Here we search for one setting. What strain along [010] under uniaxial stress brings the volume per atom of Ti2NbSi6 (C222) to 14.267 Å³? We accept any result within 0.020 Å³. The runs use VASP 6.6.1 with PBE. The available settings are -1.5, -0.75, 0, +0.75 and +1.5 %. No values in between can be computed here.

Our starting point is +0.75 %. There the value is 14.443 Å³.

Physics tells us that stretching a crystal usually gives it more volume. The value is too high, so we step to -0.75 %. The result is 14.279 Å³.

This is close enough to the target of 14.267 Å³. We stop here.